Suppose we need a net spin moment per atom of 0.86 μB, within 0.06 μB, and have 14 films that contain cobalt to choose from. Using PBEsol in GPAW 26.7.0, we calculate the net spin moment per atom of one candidate after another. The structures themselves were relaxed with PBE, not with the method used for the values.

The table below lists the density of states near the Fermi level of every candidate, taken from earlier calculations.

| candidate | crystal structure | film | DOS within 0.2 eV of the Fermi level (states/eV per atom) |
|---|---|---|---|
| Fe3CoPt(0001) | – | 8 Å, Pt at the surface | 0.897 |
| Co2Ir(0001) | – | 12 Å, Ir at the surface | 1.023 |
| Co4Rh(10-10) | – | 11 Å, Rh at the surface | 1.022 |
| Ga2FeCo3As2(001) | – | 9 Å, Fe at the surface | 0.918 |
| CoPt(11-20) | R-3m | 6.8 Å | 1.355 |
| HfGa2Co3(110) | – | 12 Å, Hf at the surface | 0.649 |
| FeCoB2(100) | Pmn2_1 | 4.5 Å | 0.673 |
| AlCoCu(110) | half-Heusler | 7.8 Å | 0.865 |
| CoAu4(311) | – | 12 Å, Co at the surface | 1.000 |
| Al2CoNi(110) | P4/mmm | 8.2 Å | 0.566 |
| Al2CoRh(110) | P4/mmm | 6.2 Å | 0.629 |
| AlCo2Pt(110) | – | 8 Å, Pt at the surface | 1.297 |
| Hf2Fe3Co5(110) | – | 10 Å, Hf at the surface | 0.643 |
| CoCu(11-20) | WC type | 7.5 Å | 1.116 |

In earlier results for films that contain cobalt, the net spin moment per atom mostly rises with the density of states near the Fermi level, so a higher density of states near the Fermi level points to a larger net spin moment per atom. This guides our choice.

Starting with Al2CoRh(110), we get a net spin moment per atom of 0.05 μB.

Too low. We pick a crystal with a higher density of states near the Fermi level, Ga2FeCo3As2(001) (0.918 states/eV per atom), and get 0.35 μB.

The result is below the target, so we move to a higher density of states near the Fermi level. The crystal CoCu(11-20), at 1.116 states/eV per atom, gives 0.86 μB.

This crystal meets the target within the tolerance, and the search ends after three runs.